The target is a formation energy of -2.13 eV/atom, within 0.10 eV/atom, among 11 crystals that contain titanium. Calculations with PBE in GPAW 26.7.0 were done for one candidate at a time.

Values of the mean nearest-neighbour distance from earlier calculations are available for all the candidates and are listed in the table.

| candidate | structure | mean nearest-neighbour distance (Å) |
|---|---|---|
| TiMn2Co4Sb | P4/mmm | 2.5551 |
| ZrTi2Si2Ge | Cmmm | 2.6286 |
| Ba2TiSnO6 | P4/mmm | 2.1899 |
| TiSi2O6 | C222 | 1.6580 |
| TiRuC | P-62m | 2.2856 |
| TiCuSn | P6_3mc | 2.6598 |
| Ti3Ta3Al2C4 | P3m1 | 2.2678 |
| TiNbGe2 | R-3m | 2.6001 |
| TiNbPb2O6 | P4/mmm | 2.1569 |
| TiNiWMoGe8 | Pm | 2.5725 |
| Ti2SnPbO6 | P4/mmm | 2.1392 |

The choice of candidates was guided by earlier results for crystals that contain titanium, in which a larger mean nearest-neighbour distance is mostly accompanied by a higher formation energy.

For the first candidate, TiRuC, the formation energy is -0.30 eV/atom. As this is too high, a crystal with a smaller mean nearest-neighbour distance was needed, and TiSi2O6, at 1.6580 Å, gives -2.78 eV/atom. Since the result is too low, I moved to Ti2SnPbO6, whose mean nearest-neighbour distance is larger at 2.1392 Å, and this gives -2.21 eV/atom. This is close enough to -2.13 eV/atom to meet the tolerance, so this crystal is the one that was wanted.